Finding the share of La replaced by Pb at which LaTe (rock salt) reaches a set maximum zone-centre vibration frequency

This search looks for the share of La replaced by Pb that gives LaTe (rock salt) a maximum zone-centre vibration frequency of 156 cm⁻¹, within 3 cm⁻¹. All runs use PBEsol in VASP. Calculations can be done for 0, 25, 50, 75 and 100 % and for no other settings.

Starting point: 25 %. Result: 149 cm⁻¹. The value lies below the target. A second run at 0 % should show the direction. It gives 156 cm⁻¹. The value is within the tolerance. The target was 156 cm⁻¹. Runs made: two runs.